### On the biaxial strain in the (001) plane required for a specified mean nearest-neighbour distance in Zr2CuSb3 (P-4m2)

The question considered here is which biaxial strain in the (001) plane brings the mean nearest-neighbour distance of Zr2CuSb3 (P-4m2) to 2.875 Å, to within 0.004 Å. It is answered by calculations in CP2K 2026.2 with LDA. Runs were possible at -1, 0, +1 and +2 % only, and the discussion below is confined to these settings.

A first run is made at 0 %, yielding 2.846 Å. At +2 %, the calculation gives 2.887 Å. This setting was selected because the preceding value was too low and because stretching a crystal usually moves its atoms apart.

From the last two runs, a linear estimate gives about +1.4 %. Of the available settings, +1 % lies closest, and it yields 2.866 Å. It follows that none of the available settings satisfies the criterion. The target of 2.875 Å lies between the values obtained at +1 % and +2 %, two neighbouring settings, but each deviates by more than the tolerance. The smaller deviation belongs to +1 %, at 2.866 Å. By linear interpolation, the target would be reached at approximately +1.4 %.